To find the strain along [111] under uniaxial stress that gives Ba2YNbO6 (Fm-3m) a mean nearest-neighbour distance of 2.181 Å (within 0.002 Å), I ran the unnamed code with PBEsol at several settings. The calculations can only be done at -4.5, -3, -1.5 and 0 %, so those are the values to pick from.

I began with a run at 0 %. It came out at 2.208 Å. So far the value is too high. Since stretching a crystal usually moves its atoms apart, the next setting should be -1.5 %. It gives 2.196 Å.

Drawing a straight line through the last two points gives about -3.4 %. The closest I could run was -3 %, which gave 2.185 Å. The step helped but fell short. So I went further, to -4.5 %. That gave 2.175 Å. I could not reach 2.181 Å. The neighbouring settings -4.5 % and -3 % bracket it, but both results are outside the tolerance. -3 % is closest, with 2.185 Å. A straight line between them crosses the target near -3.6 %.

Below is each run I described, in the same order.

| strain (%) | mean nearest-neighbour distance (Å) |
|---|---|
| 0 | 2.208 |
| -1.5 | 2.196 |
| -3 | 2.185 |
| -4.5 | 2.175 |